Search over 11 sheets that contain tungsten for an electron affinity of 4.1 eV, to within 0.1 eV. Calculations: rev-vdW-DF2 in CP2K, one crystal at a time.

Earlier calculations already give the mean nearest-neighbour distance of every candidate. Listed below.

```
candidate                   form  mean nearest-neighbour distance (Å)
W2SeS3                  2 layers                                 2.43
WO2                 single layer                                 2.04
WMoS4                   2 layers                                 2.41
WMoTe3S             single layer                                 2.59
WSe2                    3 layers                                 2.55
WTe2                    3 layers                                 2.76
W2Te3S              single layer                                 2.58
WTeSe                   4 layers                                 2.63
WMoTe4                  3 layers                                 2.75
WMoSe4              single layer                                 2.55
WS2        turned 180°, S over W                                 2.42
```

For sheets that contain tungsten, a larger mean nearest-neighbour distance has mostly gone with a smaller electron affinity in earlier results. This guides the choice here. For WMoTe4, taken first, the calculated electron affinity is 3.9 eV. The value is too low, so the next pick has a smaller mean nearest-neighbour distance. WMoTe3S, with 2.59 Å, gives 3.9 eV. That is below the target. Moved to a smaller mean nearest-neighbour distance with WMoSe4, at 2.55 Å. Result: 3.9 eV. Going to a smaller mean nearest-neighbour distance because the value is too low: WS2, mean nearest-neighbour distance 2.42 Å, result 4.0 eV. Match found: this is the crystal that was looked for. Search closed.